Search over biaxial strain in the (0001) plane for a set Debye temperature of GaBSbP (P3m1)

The question is which biaxial strain in the (0001) plane brings the Debye temperature of GaBSbP (P3m1) to 422.3 K, within 2.0 K. Calculations with PBEsol in Quantum ESPRESSO answer it. The set of possible settings is limited to 0, +1.5, +3 and +4.5 %.

First setting: 0 %. Result: 441.9 K.

The first setting lay at the edge of the range. The resulting value was too high. The search could only continue in one direction. It continued with +3 %. The value there is 427.0 K.

The linear estimate from the last two runs is about +3.9 %. The closest setting on offer is +4.5 %. The result is 417.5 K.

The results for +3 % and +4.5 % straddle 422.3 K. These settings are neighbours. Neither result is close enough. +3 % gives the nearest value, 427.0 K. A straight line between the two results meets the target near +3.7 %.